The task was to find, among 10 crystals that contain gallium, one whose minimum direct gap was 0.749 eV within 0.050 eV. Candidates were calculated one at a time with rev-vdW-DF2 in VASP. All structures had first been relaxed with PBE+D3(BJ). The table gives the mean atomic mass of each candidate, known in advance.

| candidate | structure | mean atomic mass (u) |
|---|---|---|
| Ga5InTe6 | Cm | 102.4 |
| Ga3InSe4 | P3m1 | 80.0 |
| TaGaAs2Br2 | Pm | 93.4 |
| Ga2In2Se3S | P3m1 | 79.8 |
| GaS | P6_3mc | 50.9 |
| GaS | R-3m | 50.9 |
| Ga2TeSe | P-3m1 | 86.5 |
| Ga7InTe3Se5 | P3m1 | 86.3 |
| GaSe | P6_3/mmc | 74.3 |
| GaInS2 | P-3m1 | 62.2 |

Among crystals that contain gallium, earlier results had shown that the minimum direct gap was mostly smaller where the mean atomic mass was higher. We used this to pick candidates.

First, GaInS2 was calculated and gave 0.854 eV. The result was above the target, so GaSe came next, at a higher mean atomic mass of 74.3 u. It gave 0.715 eV. This was the crystal the search had been looking for, found after two runs.